Our aim is a crystal with a density of states near the Fermi level of 0.900 states/eV per atom, within 0.020 states/eV per atom, among 12 crystals that contain titanium. We calculate candidates one after the other with PBE in CP2K 2026.2. Earlier calculations give the mean nearest-neighbour distance for each candidate, as the table lists.

| candidate | structure | mean nearest-neighbour distance (Å) |
|---|---|---|
| TiVWC | R3m | 2.283 |
| SrTiN2 | P-6m2 | 2.302 |
| TiTaCoRu | P4mm | 2.651 |
| Ti2CrSi6 | C222 | 2.504 |
| TiH2 | fluorite | 1.917 |
| Ti2NbCN2 | I4/mmm | 2.137 |
| ZrTiSi2 | P2/m | 2.637 |
| TiRh2W | P4/mmm | 2.741 |
| HfTi2MoC4 | P2/m | 2.182 |
| TiGe2 | I4/mmm | 2.781 |
| Ti2VSi5Ge | I4mm | 2.628 |
| TiAlCoNi | P4mm | 2.540 |

The choice follows a trend from earlier results for crystals that contain titanium: where the mean nearest-neighbour distance is larger, the density of states near the Fermi level is mostly higher.

The search begins with HfTi2MoC4. Its density of states near the Fermi level is 0.381 states/eV per atom. The last value lies below the target, so the next candidate needs a larger mean nearest-neighbour distance. We choose TiGe2 (2.781 Å), which gives 0.922 states/eV per atom. A linear estimate from the last two results suggests a mean nearest-neighbour distance of roughly 2.757 Å. The closest remaining candidate is TiRh2W, with 2.741 Å, whose calculation yielded 0.897 states/eV per atom. This is the crystal in question, and the search ends after three runs.